At which biaxial strain in the (001) plane does Hf2SiN4 (I-42d) have a minimum direct gap of 1.701 eV, within 0.007 eV? Calculations with PBE in VASP 6.6.1 provide the answer. We cannot choose the setting freely, because runs are possible only at -2.4, -1.2, 0, +1.2 and +2.4 %.

We start at +1.2 % and obtain 1.766 eV. The result is too high, but from one point we cannot yet see the direction. A second run at -1.2 % gives 1.697 eV. With this value inside the tolerance, the search is complete after two runs.